Target transverse speed of sound 3.1 km/s, tolerance 0.1 km/s, among 11 crystals of space group P3m1. Calculations one candidate at a time, MACE-MPA-0 in MACE.

The table gives the known mean atomic mass of each candidate.

```
candidate,mean atomic mass (u)
ZnBe3Se2S2,39.31
CdCo7O8,40.81
Ge7Sn2Pb3,113.95
In3SbP2,88.03
Ta3NbCr8,87.64
FeMoSbP,76.13
AlInP2,50.94
Co2NiIr,92.19
Cd3HgSeS3,89.12
Co3Ni4Cu,59.39
SiGePbC,79.98
```

Earlier results for crystals of space group P3m1 show that a higher mean atomic mass mostly goes with a lower transverse speed of sound. This guides the choice of the next candidate. The first candidate, Ta3NbCr8, gives 2.7 km/s. A lower mean atomic mass should raise the result. Candidate FeMoSbP (76.13 u) gives 2.6 km/s. The value for FeMoSbP went the wrong way. The mean atomic mass is evidently not the only factor. Being below the target, this result points to a crystal with a lower mean atomic mass. Co3Ni4Cu, whose mean atomic mass is 59.39 u, gives 3.1 km/s. This crystal meets the target within tolerance, found after three runs. End of search.